**Search among films that contain niobium for a given density of states near the Fermi level**

Question: which of the 8 films that contain niobium has a density of states near the Fermi level of 0.51 states/eV per atom, within 0.01 states/eV per atom? The density of states near the Fermi level is calculated with PBE in VASP, one candidate at a time. Values of mean nearest-neighbour distance from earlier calculations are as follows.

```
candidate       crystal structure                    film  mean nearest-neighbour distance (Å)
NbWO4(010)                   Cmmm                   7.1 Å                               1.9647
NbSiAs(100)                P4/nmm                   5.3 Å                               2.5902
TaNb3Ru4(010)                Cmmm                  12.0 Å                               2.6437
NbIrGe(001)                  Pnma                   3.7 Å                               2.5708
Nb2Zn3Ir3(111)                  –  9 Å, Ir at the surface                               2.6614
NbW3C4(100)                  Imm2                   7.4 Å                               2.1210
Nb2C(11-20)             CdI2 type                   6.3 Å                               2.1110
NbMoN2(11-20)            P6_3/mmc                   7.3 Å                               2.1074
```

Among films that contain niobium, a larger mean nearest-neighbour distance has mostly gone with a higher density of states near the Fermi level in earlier results. The choice of candidate follows this trend.

Starting with NbSiAs(100), the density of states near the Fermi level comes out as 0.87 states/eV per atom.

Above the target, so the choice moves to a smaller mean nearest-neighbour distance. NbWO4(010) (1.9647 Å) gives 0.48 states/eV per atom.

Since the last result is too low, the next candidate has a larger mean nearest-neighbour distance: NbMoN2(11-20), at 2.1074 Å, giving 0.65 states/eV per atom.

Result: no crystal found. From the results so far and the rule that guided the search, the wanted crystal should have a mean nearest-neighbour distance between 1.9647 Å and 2.1074 Å. No untried candidate lies in this interval. Closest result: NbWO4(010), with 0.48 states/eV per atom.